Our goal is to find, among 11 crystals that contain phosphorus, a crystal with an elastic constant C33 of 278 GPa, to within 9 GPa. The elastic constant C33 is calculated with MACE-MPA-0 in MACE, one candidate at a time.

The table below lists the mean nearest-neighbour distance for each candidate, taken from earlier calculations.

```
candidate,structure,mean nearest-neighbour distance (Å)
NaMnP,P4/nmm,2.505
Ga2PN,P-4m2,2.130
Al2Ga2PN3,P3m1,1.994
TaMnP2,P-3m1,2.373
GaSbAsP,R3m,2.522
NiPO4,P3_121,1.596
In8Sb3As3P2,P3m1,2.687
CaLaPO,R-3m,2.503
YCu2PS2,I4/mmm,2.485
NaSnP,P4/nmm,2.792
Al2In3As4P,R3m,2.519
```

Earlier results give a useful rule for crystals that contain phosphorus: where the mean nearest-neighbour distance is larger, the elastic constant C33 is mostly lower. We let this guide the choice.

We begin with Al2In3As4P. The calculation gives 115 GPa. As the result falls short of the target, Al2Ga2PN3, with a smaller mean nearest-neighbour distance of 1.994 Å, is calculated next and gives 276 GPa. This result is close enough to 278 GPa, which makes it the crystal we were after.